Calculations with PET-OMat-S in UPET 0.3.1, done one candidate at a time, were used to find which of 10 crystals that contain cadmium has an isotopically pure lattice thermal conductivity at 300 K of 9 W/(m K), within 1 W/(m K).

The table lists the Debye temperature for each candidate, from previous calculations.

```
candidate	structure	elastic Debye temperature (K)
HgCdTe2	P-4m2	145.70
CdHgS2	P3m1	187.32
Cd4SeS3	P-43m	211.95
AlInCdO4	R3m	388.09
CdSe	wurtzite	185.98
Al4CdAs4Se	R3m	328.84
MgZnCd2O4	Amm2	330.96
CdP2O6	P-31m	611.48
MgZnCd2Te4	Amm2	173.80
Mg2ZnCdO4	R-3m	535.96
```

In crystals that contain cadmium, the Debye temperature and isotopically pure lattice thermal conductivity at 300 K have mostly moved together in earlier results: a higher Debye temperature, a higher isotopically pure lattice thermal conductivity at 300 K. That is used to pick the next candidate.

Starting with CdP2O6, the isotopically pure lattice thermal conductivity at 300 K comes out as 14 W/(m K). Too high, so next a crystal with a lower Debye temperature: AlInCdO4 (388.09 K), which gives 9 W/(m K). Within tolerance: AlInCdO4 gives 9 W/(m K). Total: two runs.